**A screen of crystals of space group P6_3/mmc by maximum zone-centre phonon frequency without LO shift**

Which of 14 crystals of space group P6_3/mmc had a maximum zone-centre phonon frequency without LO shift of 671.0 cm⁻¹, within 30.0 cm⁻¹? The maximum zone-centre phonon frequency without LO shift was calculated for one candidate at a time with PBEsol in the unnamed code. The volume per atom of the candidates had been calculated before, and the values appear in the table below.

```
candidate,volume per atom (Å³)
Ti4SiC3,11.29
LuTaN2,11.35
ZrP,18.12
Ga2O3,10.26
CaCuAs,19.30
Li2GeC,12.52
MgO,11.09
LaC6,10.93
Ti2SnC,14.55
ScTlS2,22.17
Ge,22.83
CsCaBr3,36.32
Hf2InN,16.41
MoB2,9.01
```

For crystals of space group P6_3/mmc, earlier results suggested that a larger volume per atom usually meant a lower maximum zone-centre phonon frequency without LO shift, so the search followed that lead. The first candidate was Ge, with a maximum zone-centre phonon frequency without LO shift of 289.7 cm⁻¹. With the result too low, the next pick was Ti2SnC, whose volume per atom was smaller at 14.55 Å³. It gave 628.8 cm⁻¹. Joining the last two results with a straight line suggested a volume per atom near 13.52 Å³. Li2GeC, at 12.52 Å³, was the nearest remaining choice and gave 603.1 cm⁻¹. The result for Li2GeC moved away from the target, against the rule of thumb, so the volume per atom was not all that counted. The search went on. Since the value was below the target, MgO was tried next, with a smaller volume per atom of 11.09 Å³. The result was 532.2 cm⁻¹. The value for MgO ended up further from the target, so the volume per atom evidently did not settle everything. The search proceeded. Since the value was below the target, MoB2 was tried next, with a smaller volume per atom of 9.01 Å³. The result was 924.9 cm⁻¹. A straight line through the last two results put the target at a volume per atom of about 10.35 Å³. Of the remaining candidates, Ga2O3 came nearest, with 10.26 Å³, and it gave 695.9 cm⁻¹. The calculation for Ga2O3 gave 695.9 cm⁻¹, within the tolerance, so the search ended there after six runs.